This search asks which share of S replaced by Se gives PbS (rock salt) a maximum zone-centre vibration frequency of 113.2 cm⁻¹, with a tolerance of 1.0 cm⁻¹. The answer comes from a series of calculations with PBEsol in VASP. Only 0, 25, 50, 75 and 100 % are available as settings for the runs, and any answer must be chosen from among them.

Our first calculation, at 100 %, yields 92.2 cm⁻¹.

Since the first run sat at the edge of the available settings and its value was too low, all remaining candidates lie on one side. Of these, 50 % comes next, and it gives 105.1 cm⁻¹.

From a linear estimate based on the latest two runs, the target should be reached at about 19 %. We choose 25 % as the nearest setting and obtain 113.3 cm⁻¹.

That result is close enough to the target, 113.2 cm⁻¹, and the search ends after three runs.

It helps to see the runs side by side, so the table that follows collects them in the order we ran them.

| share replaced (%) | max. vibration at Γ (cm⁻¹) |
|---|---|
| 100 | 92.2 |
| 50 | 105.1 |
| 25 | 113.3 |